**Selection by formation energy among crystals of space group R3c that contain selenium**

The search concerns which of 11 crystals of space group R3c that contain selenium has a formation energy of -0.2046 eV/atom to within 0.0300 eV/atom. Candidates are evaluated one by one using PBEsol in VASP 6.6.1.

The table below lists the previously known mean atomic mass of each candidate.

| candidate | mean atomic mass (u) |
|---|---|
| NaTaSe3 | 88.2 |
| Na3AsSe3 | 54.4 |
| Cu3AsSe3 | 71.8 |
| K3SbSe4 | 69.4 |
| ZnGeSe3 | 75.0 |
| CdGeSe3 | 84.4 |
| FeSbSe3 | 82.9 |
| NaNbSe3 | 70.6 |
| AlInSe3 | 75.7 |
| Li3BiSe3 | 66.7 |
| K3NbSe4 | 65.8 |

Among crystals of space group R3c that contain selenium, a higher formation energy has mostly been found together with a higher mean atomic mass in earlier work. The selection is guided accordingly. For K3SbSe4, chosen as the starting candidate, the formation energy is found to be -0.8293 eV/atom. As the result is too low, CdGeSe3 is calculated next, its mean atomic mass of 84.4 u being higher. It yields -0.1884 eV/atom. With this value, the target of -0.2046 eV/atom is reached, and this crystal was taken as the answer after two runs.